## Determination of the share of Si replaced by Sn at which Si3Ge3N8 (Pm) attains a specified lattice parameter c

This record addresses the following question: at which share of Si replaced by Sn does the lattice parameter c of Si3Ge3N8 (Pm) reach 7.851 Å, within 0.040 Å? The answer is determined by calculations with PBEsol in the unnamed plane-wave code. Calculations are available only at the following settings: 0, 33.3, 66.7 and 100 %.

A first calculation at 33.3 % gives 8.196 Å. The value is too high, and a single point does not indicate the direction of change. A second run at 100 % gives 8.554 Å. The last step went the wrong way. A run on the other side, at 0 %, gives 7.845 Å. The search therefore ends, having required three runs in total.